### Finding the strain along [1-100] under uniaxial stress that gives ScZnInO4 (R3m) a chosen transverse strain

This entry seeks the strain along [1-100] under uniaxial stress at which ScZnInO4 (R3m) has a transverse strain of 0.5 %. A deviation of 0.1 % is accepted. The runs use PBEsol in SIESTA. Runs are available only at the following settings: -3, -1.5, +1.5 and +3 %.

Starting at +1.5 % gives a value of −0.6 %. It is known that a crystal that is stretched in one direction usually shrinks across it. The value reached so far is too low. The next run therefore uses −3 %. Its result is 1.1 %. Drawing a straight line through the last two results gives about −1.4 %. The closest setting available is −1.5 %. It yields 0.6 %. This value counts as a match for the target of 0.5 %. The search ends here.

The table below lists all runs in the order in which they were made.

| strain (%) | transverse strain (%) |
|---|---|
| 1.5 | −0.6 |
| −3 | 1.1 |
| −1.5 | 0.6 |